For HfTiNbN3 (P-3m1), the aim is to find the strain along [0001] under uniaxial stress at which the uniaxial stress comes to 8.89 GPa, within 0.90 GPa, using r2SCAN calculations in VASP. Within this work, runs are possible at -3, -1.5, +1.5 and +3 % and at no other settings.

A first run is made at -3 % and gives -10.06 GPa.

It is known that more stretching needs more tensile stress. With the present value too low, the next run therefore uses -1.5 %, which yields -4.55 GPa.

The last two runs, joined by a straight line, place the target at about +2.2 %. At +1.5 %, the nearest setting to that, the result is 4.39 GPa.

Linear estimation from the last two runs gives about +3.0 %. Of the available settings, +3 % lies nearest, and it yields 8.77 GPa.

This is within the tolerance, so the search ends here.